The aim is to find the biaxial strain in the (001) plane giving ZnCdO2 (P-4m2) a density of 6.31 g/cm³, accurate to 0.01 g/cm³. Each run is a PBEsol calculation in VASP 6.6.1. Any answer must be taken from the settings that can actually be run, which are -2.4, -1.2, 0, +1.2 and +2.4 %.

The search begins with a run at 0 %, giving 6.27 g/cm³. As stretching a crystal usually lowers its density, and the result so far is too low, −2.4 % is tried next. It yields 6.35 g/cm³. From a straight line through the last two runs, the target should lie near −1.2 %. A run at −1.2 %, the nearest setting on offer, gives 6.31 g/cm³. This meets the target of 6.31 g/cm³ within the tolerance, so no further runs are needed.